### Looking for the right electron affinity among films with (110) faces

Among 12 films with (110) faces, the aim is one with an electron affinity of 3.10 eV, give or take 0.10 eV. The electron affinity is calculated with PBE in GPAW for one candidate after another. The atoms sit where a prior relaxation with PBEsol placed them. Previous calculations supply the band gap for all of the candidates, collected here.

```json
[
  {"candidate": "SiSn(110)", "crystal structure": "zinc blende", "film": "10.6 Å, H-capped", "band gap (eV)": 1.1},
  {"candidate": "BeSnP2(110)", "crystal structure": "I-42d", "film": "3.8 Å", "band gap (eV)": 1.1},
  {"candidate": "ZrTiO4(110)", "crystal structure": "Pmc2_1", "film": "7.1 Å", "band gap (eV)": 3.4},
  {"candidate": "NaC(110)", "crystal structure": "I4_1/acd", "film": "4.7 Å", "band gap (eV)": 3.7},
  {"candidate": "InAs(110)", "crystal structure": "zinc blende", "film": "10.8 Å", "band gap (eV)": 0.7},
  {"candidate": "BaSrS2(110)", "crystal structure": "–", "film": "8 Å, Ba at the surface", "band gap (eV)": 2.1},
  {"candidate": "TiPdSi(110)", "crystal structure": "half-Heusler", "film": "10.3 Å", "band gap (eV)": 0.2},
  {"candidate": "TiSnS4(110)", "crystal structure": "Imma", "film": "12.5 Å", "band gap (eV)": 0.5},
  {"candidate": "GeSnSeS(110)", "crystal structure": "Pmc2_1", "film": "14.6 Å", "band gap (eV)": 0.8},
  {"candidate": "AlSb(110)", "crystal structure": "zinc blende", "film": "17.4 Å", "band gap (eV)": 0.7},
  {"candidate": "AgCl(110)", "crystal structure": "rock salt", "film": "21.2 Å", "band gap (eV)": 0.9},
  {"candidate": "MgO(110)", "crystal structure": "rock salt", "film": "4.5 Å", "band gap (eV)": 1.3}
]
```

Earlier results for films with (110) faces show that those with a larger band gap mostly have a smaller electron affinity, which helps guide the choice. First up is BeSnP2(110), with a result of 4.25 eV. Since the value is above the target, BaSrS2(110) follows, its band gap of 2.1 eV being larger. It returns 1.44 eV. Going by a straight line through the last two results, the target should sit at a band gap of about 1.5 eV. Next comes MgO(110) (1.3 eV), giving 3.08 eV. That matches the target of 3.10 eV, so this crystal is the one sought.